Determination of the share of Ag replaced by Pt that yields a prescribed density of states near the Fermi level in Ag2Au (C2/c)

The share of Ag replaced by Pt at which the density of states near the Fermi level of Ag2Au (C2/c) reaches 0.308 states/eV per atom, within 0.030 states/eV per atom, is sought here by calculations with PBEsol in CP2K 2026.2. The settings considered here are restricted to 0, 25, 50, 75 and 100 %.

The search is begun at 50 %, where 0.520 states/eV per atom is found. Since the value is too high and the direction of change is not yet known, a second calculation is carried out at 100 %, yielding 1.195 states/eV per atom. A linear estimate from the last two runs places the target near 34 %. The closest setting available is 25 %, and it yields 0.323 states/eV per atom. With this value, the target of 0.308 states/eV per atom is met within the tolerance, so the search was ended after three runs.